The question is which pressure gives ZnPt (P4/mmm) a Fermi velocity of 11.039 ×10⁵ m/s, within 0.020 ×10⁵ m/s. Runs at several settings with optB88-vdW in CP2K answer it. For reference, the available settings are 0, 2.5, 5 and 7.5 GPa, and no others.

At 5 GPa, the first calculation yields 11.244 ×10⁵ m/s. That lies too high. To see how the value responds, a second run follows at 0 GPa, giving 11.027 ×10⁵ m/s. That is close enough to the target of 11.039 ×10⁵ m/s, and the search stops here.